Among 10 crystals that contain nitrogen, we look for one with an effective hole mass of 0.74 mₑ, within 0.07 mₑ. We calculate candidates one by one with PBE in VASP.

From earlier calculations, each candidate has the following minimum direct gap:

| candidate | structure | minimum direct gap (eV) |
|---|---|---|
| Zr3Ge3N8 | R-3m | 1.5 |
| MgAl2N2F2 | F-43m | 0.9 |
| NaCNO | R3m | 4.6 |
| Al3Ga3P5N | Pmm2 | 1.2 |
| Mg4Hf2SiSnN8 | P1 | 2.7 |
| ScInN2 | P-4m2 | 1.8 |
| Zr2N2O | Cc | 2.1 |
| Ti3N2O3 | Cmc2_1 | 1.8 |
| ScBiN2 | C2/m | 0.9 |
| Ca3In2N4 | C2/c | 0.8 |

The choice follows a trend seen in earlier results for crystals that contain nitrogen. Those with a larger minimum direct gap mostly have a larger effective hole mass.

The first candidate is Zr2N2O. It gives 1.14 mₑ. We need a lower value, so we choose Zr3Ge3N8, with a smaller minimum direct gap of 1.5 eV. Its result is 0.69 mₑ. With this crystal the search is complete after two runs, since it is the one we are looking for.